Crystals of space group P3m1 that contain carbon with a prescribed bulk modulus

Which of the 11 crystals of space group P3m1 that contain carbon has a bulk modulus of 227 GPa, within 6 GPa, is found by calculating candidates in turn with PET-OMat-S in UPET.

From earlier calculations, the formation energy of every candidate is known. The values are:

| candidate | formation energy (eV/atom) |
|---|---|
| AlWCN | -0.26 |
| Ta3VC2 | -0.57 |
| HfSi2C3 | -0.07 |
| TaGeC2 | 0.23 |
| TaSnPbC | 0.71 |
| Ti4WCN4 | -1.06 |
| TaSi3C4 | -0.07 |
| SiGePb2C4 | 0.95 |
| V4MoAs4C | -0.30 |
| NbSi5C6 | -0.11 |
| ZrNb3C2N2 | -0.91 |

The choice is guided by earlier results for crystals of space group P3m1 that contain carbon: in these, a higher formation energy mostly comes with a lower bulk modulus. The search begins with SiGePb2C4, which gives 124 GPa. Since the value is below the target, we move to a lower formation energy and take NbSi5C6, whose formation energy is -0.11 eV/atom. The result is 199 GPa. The linear estimate from the last two results is a formation energy of about -0.51 eV/atom. The closest remaining candidate is Ta3VC2, at -0.57 eV/atom, which gives 230 GPa. The tolerance is met, and the search ends with this crystal.